The biaxial strain in the (010) plane at which Cs2PdI2F4 (C2/m) attains a minimum direct gap of 0.755 eV, within 0.009 eV, is sought through calculations with PBE in VASP. The runs are restricted to -1.2, 0, +1.2 and +2.4 %.

At 0 % the result is 0.700 eV. As the value is too low and the trend unknown, a second run at +2.4 % yields 0.818 eV. By a straight line through the two latest runs, the target lies at about +1.1 %, so +1.2 % is next, giving 0.760 eV. This is within the tolerance of the target, and the search ends.

The runs are tabulated below in order of execution.

```
strain (%)  minimum direct gap (eV)
0                             0.700
2.4                           0.818
1.2                           0.760
```